The aim is to find, among 11 crystals of three elements, one whose longitudinal speed of sound is 4.359 km/s to within 0.200 km/s. Each candidate is calculated in turn with PET-MAD-S 1.6, using UPET 0.3.1. The table below lists the mean atomic mass of each candidate, which is already known.

| candidate | structure | mean atomic mass (u) |
|---|---|---|
| Sr3CaMg8 | P3m1 | 41.45 |
| InAlN2 | P-4m2 | 42.45 |
| In5SbP4 | Imm2 | 81.98 |
| AlCuTe2 | R3m | 86.43 |
| TaGeC2 | P6_3mc | 69.40 |
| Mg4H7F | Amm2 | 10.27 |
| Hf2TiC3 | I4/mmm | 73.48 |
| Cd6Se5S | P3m1 | 91.78 |
| In2TeS | Cm | 97.32 |
| AlB6P7 | R3m | 22.05 |
| Au4PbP10 | R3m | 86.99 |

Past results for crystals of three elements point the way: a higher mean atomic mass has mostly come with a lower longitudinal speed of sound, and the choice follows from that.

We start with AlB6P7, which gives a longitudinal speed of sound of 10.326 km/s.

The value lies above the target, and Cd6Se5S, whose mean atomic mass of 91.78 u is higher, is tried next. The result is 3.647 km/s.

The linear estimate from the last two results is a mean atomic mass of about 84.35 u. We take AlCuTe2, at 86.43 u the nearest one left, and get 3.917 km/s.

A linear estimate based on the last two results gives a mean atomic mass of roughly 77.67 u. Among those left, Hf2TiC3 is closest at 73.48 u. Its result is 6.639 km/s.

From a straight line through the last two results, the target lies at a mean atomic mass of about 84.33 u. The best match left is In5SbP4, with 81.98 u, and it gives 4.397 km/s.

That matches the target of 4.359 km/s, and the search ends after five runs.